Calculations with r2SCANh in the unnamed code are made for one candidate at a time to find which of 12 point defects in crystals that contain oxygen has a change in volume per atom of 1.255 % to within 0.200 %. Starting point: distance to the site's neighbours per candidate, from earlier calculations.

\begin{tabular}{lrrr}
\hline
candidate & crystal structure & defect & mean distance to neighbours (Å) \\
\hline
BaTiO3 & P4mm & Ge-doped, cell of 30 atoms & 2.41 \\
TaNO & C2/m & Pb-doped, cell of 48 atoms & 2.26 \\
PbO2 & Pbcn & N-doped, cell of 24 atoms & 2.22 \\
Si2N2O & Cmc2\_1 & Mo-doped, cell of 60 atoms & 1.93 \\
Bi2SeO2 & I4/mmm & 10\% Ga & 1.89 \\
CrIn2TeO8 & Cmmm & Br-doped, cell of 24 atoms & 2.32 \\
Sr3SiO & Pnma & S-doped, cell of 40 atoms & 2.80 \\
Mg2VO3 & Immm & S-doped, cell of 36 atoms & 2.30 \\
HfO2 & P4\_2/nmc & Re-doped, cell of 48 atoms & 1.99 \\
Sc2Ge2O7 & C2/m & P-doped, cell of 33 atoms & 2.14 \\
SiO2 & I-42d & 6.25\% Fe & 1.76 \\
ZnAg2SiO4 & Pc & Cd-doped, cell of 32 atoms & 2.15 \\
\hline
\end{tabular}

Guiding rule, from earlier results for point defects in crystals that contain oxygen: the distance to the site's neighbours and the change in volume per atom mostly rise together, so a larger distance to the site's neighbours points to a larger change in volume per atom.

Starting with Pb-doped TaNO, the calculated change in volume per atom is 1.666 %. Above target. The next candidate, N-doped PbO2, has a smaller distance to the site's neighbours of 2.22 Å and returns 1.278 %. The value agrees with 1.255 % within tolerance, which identifies this crystal as the one being searched for.